Setting the volume per atom of TiCoAs (half-Heusler) by pressure

For TiCoAs (half-Heusler), the pressure is varied until the volume per atom lies within 0.1 Å³ of 14.8 Å³. The volume per atom at each setting is calculated with PBE in CP2K 2026.2. Runs are available only at 0, 2.5, 5 and 10 GPa.

A first calculation at 2.5 GPa yields 14.5 Å³. The last result is too low. Given that pressure lowers the volume per atom, the search continues with 0 GPa. The result there is 14.8 Å³. This is within the tolerance, and the search ends.